Using PBE+U in VASP 6.6.1, the maximum atomic spin moment of 9 crystals that contain tin is calculated one at a time until one comes to 3.97 μB, within 0.10 μB. Here is the volume per atom of each candidate, as known from earlier calculations:

| candidate | structure | volume per atom (Å³) |
|---|---|---|
| K4Eu2SnBi4 | Cm | 41.65 |
| Li2Mn3SnO8 | Cc | 10.79 |
| Rb3FeSn2O7 | C2/c | 21.89 |
| NaNiSnF6 | P321 | 13.61 |
| Mn3SnP4O16 | Pm | 12.67 |
| Mn3SnAs4O16 | Pm | 13.86 |
| TiMn4SnO8 | I-4m2 | 12.43 |
| Mn6NiSnO12 | Cm | 10.68 |
| LaEuZn5Sn | Cmcm | 22.39 |

In earlier results for crystals that contain tin, the ones with a larger volume per atom were mostly also the ones with a larger maximum atomic spin moment, and that guided the order of the search.

The first calculation, for K4Eu2SnBi4, gave 6.77 μB.

The value is too high, so the next choice was LaEuZn5Sn, whose volume per atom is smaller at 22.39 Å³. It came out at 6.74 μB.

That is too high, so the next candidate has a smaller volume per atom: Mn6NiSnO12, with 10.68 Å³. It gave 4.00 μB.

Since that is close enough to 3.97 μB, this crystal is the one the search was meant to find, and the search ends after three runs.